The task is to find a crystal among 9 crystals that contain iron whose volume per atom is 16.903 Å³. A deviation of 0.300 Å³ is allowed. We calculate one candidate after another with LDA in CP2K. The mean atomic mass is already known for each candidate. The table lists it.

| candidate | structure | mean atomic mass (u) |
|---|---|---|
| NaLa2FeO6 | R-3 | 45 |
| VFe2Si | Heusler | 48 |
| FeSb2 | Pnnm | 100 |
| Ti2FeS4 | C2/m | 40 |
| FeCoSb2PS | Pm | 70 |
| ZnFeO2 | P4/mmm | 38 |
| MnFe | WC type | 55 |
| NaY2FeO6 | R-3 | 35 |
| FeAgAs | P4/nmm | 80 |

We know something about crystals that contain iron from earlier results. Their mean atomic mass and volume per atom mostly rise together. So a candidate with a higher mean atomic mass likely has a larger volume per atom.

NaLa2FeO6 is calculated first. Its volume per atom is 11.675 Å³.

The result is below the target. The next candidate should have a higher mean atomic mass. We take FeAgAs, whose mean atomic mass is 80 u. It gives 14.419 Å³.

This is too low. So we pick a crystal with a higher mean atomic mass: FeSb2, with 100 u. It gives 19.162 Å³.

Look at the range of mean atomic mass that the search points to. It runs from 80 u to 100 u. This range follows from the results so far and from the rule that guided the search. None of the remaining candidates lies in it. Of all crystals tried in the three runs, FeSb2 came nearest, at 19.162 Å³. So the search ends without finding the wanted crystal.